**A target volume per atom among crystals of space group C2/m that contain oxygen**

Let's find which of 11 crystals of space group C2/m that contain oxygen reaches a volume per atom of 10.19 Å³, within 0.30 Å³. The volume per atom of each candidate comes from PBE in VASP, one at a time. Here's the mean atomic mass of each candidate, known before we start.

```json
[
  {"candidate": "Li2VCrO4", "mean atomic mass (u)": 22.60},
  {"candidate": "HfSnO4", "mean atomic mass (u)": 60.20},
  {"candidate": "La2O3", "mean atomic mass (u)": 65.16},
  {"candidate": "ScFeAu2O4", "mean atomic mass (u)": 69.84},
  {"candidate": "Mg2ZnO3", "mean atomic mass (u)": 27.00},
  {"candidate": "Zn2As2O7", "mean atomic mass (u)": 35.69},
  {"candidate": "HfO2", "mean atomic mass (u)": 70.16},
  {"candidate": "NaLi2Rh3O6", "mean atomic mass (u)": 36.80},
  {"candidate": "MgMnO2", "mean atomic mass (u)": 27.81},
  {"candidate": "Ba2LaNbO6", "mean atomic mass (u)": 60.25},
  {"candidate": "Na2MnO3", "mean atomic mass (u)": 24.82}
]
```

Among crystals of space group C2/m that contain oxygen, a higher mean atomic mass has mostly gone with a larger volume per atom in earlier results, so we can use the mean atomic mass as a guide.

We start with Li2VCrO4, and its volume per atom comes out at 8.84 Å³. Since that's too low, we look for a higher mean atomic mass. For Zn2As2O7 the mean atomic mass is 35.69 u, and the result is 12.50 Å³. If we draw a straight line through the last two points, the target sits at a mean atomic mass near 27.43 u. The closest remaining candidate is MgMnO2, at 27.81 u, which gives 10.31 Å³. That meets the target of 10.19 Å³ within the tolerance, so this crystal is the answer. The search took three runs.